We want the pressure at which TiMo (R-3m) has a lattice parameter c of 12.0146 Å, give or take 0.0070 Å. To find it we run r2SCAN calculations with VASP. We're limited here, because the only settings available for a run are 0, 1.5, 3 and 6 GPa.

Our opening run at 0 GPa yields 12.1498 Å. The value so far is too high, and since pressure usually shortens the lattice parameters, the next setting to try is 1.5 GPa, which gives 12.1153 Å. From the last two runs, a straight line suggests about 5.9 GPa. So 6 GPa is next, being the nearest we have, and it comes out at 12.0187 Å. That is close enough, and with three runs made the search is finished.